## A target bulk modulus among crystals of space group F222

Which of 13 crystals of space group F222 has a bulk modulus of 138.8 GPa, within 4.0 GPa? I calculate the bulk modulus with PET-OMAD-S in UPET, one candidate at a time.

From earlier calculations I already know the formation energy of each candidate:

```
candidate   formation energy (eV/atom)
ZrTiSi2Ge2                       -0.58
CdHgP4                           -0.04
TiVSi2Ge2                        -0.48
ScNbGe4                          -0.48
HfTaSi4                          -0.59
HfTiSi4                          -0.61
CdHgAs4                           0.01
TiTaSi2Ge2                       -0.51
ZrTaSi4                          -0.61
Sc2Ta2GaAs                       -0.57
Sr10Si3Ge3                       -0.51
TiNbSi2Ge2                       -0.56
ScNbSn4                          -0.34
```

I choose the next candidate using a trend from earlier results: in crystals of space group F222, a higher formation energy mostly comes with a lower bulk modulus. The first candidate is TiTaSi2Ge2. Its bulk modulus comes out as 148.3 GPa. The result lies above the target. Next I take TiVSi2Ge2, with a higher formation energy of -0.48 eV/atom, and obtain 142.4 GPa. With this crystal I have found the one with 138.8 GPa, after two runs in all.